Aim of this experiment: find, among 13 films with (010) faces, one with an ionisation energy of 6.00 eV (tolerance 0.09 eV). Method: PBE in SIESTA, one candidate after the other. Structural relaxation was done beforehand, with PBEsol.

The following table gives, for each candidate, the band gap as found in earlier calculations.

```
candidate        crystal structure   film  band gap (eV)
La3YO6(010)                     Cm  5.8 Å            3.1
Ga2Se3(010)                     Cc  5.8 Å            1.4
Zn2CdHgS4(010)                  Cm  7.9 Å            2.1
Ga3InAs4(010)                   Cm  4.1 Å            1.8
ZrGeO4(010)                   Cmmm  6.7 Å            1.8
MnSbS2Br(010)                 C2/m  3.8 Å            1.1
SnS(010)                      Pnma  8.0 Å            1.1
YTlBr4(010)                   Cmmm  5.2 Å            3.2
Li2TaNbO6(010)                Amm2  6.6 Å            3.9
AlIn4Sb2P3(010)                R3m  4.3 Å            1.7
TaNbO5(010)                 P2_1/m  9.6 Å            2.0
ZrHfO4(010)                 P2_1/m  3.6 Å            3.7
AlBP2(010)                      Cm  6.6 Å            0.9
```

Previous results for films with (010) faces suggest a rule we can use here: a larger band gap mostly comes with a higher ionisation energy. We pick candidates accordingly. We begin with Li2TaNbO6(010). Result: 7.61 eV. The result is above the target. We therefore choose a candidate with a smaller band gap, namely TaNbO5(010) (2.0 eV), and obtain 5.99 eV. The calculation for TaNbO5(010) gives 5.99 eV, which meets the target of 6.00 eV. In total, two runs were needed.